At which pressure does the minimum direct gap of CF4 (C2/c) reach 9.60 eV, within 0.02 eV? We answer this with optB86b-vdW calculations in VASP. The structures used here come from an earlier relaxation with HSE06+D3, a different method. The choice is limited to 0, 0.5, 1 and 1.5 GPa, the only settings at which runs can be made.

A first run at 1 GPa gives 9.69 eV. The result lies above the target. A second run at 0.5 GPa shows which way to go: it gives 9.60 eV. That is close enough to the target of 9.60 eV, and we are done after two runs.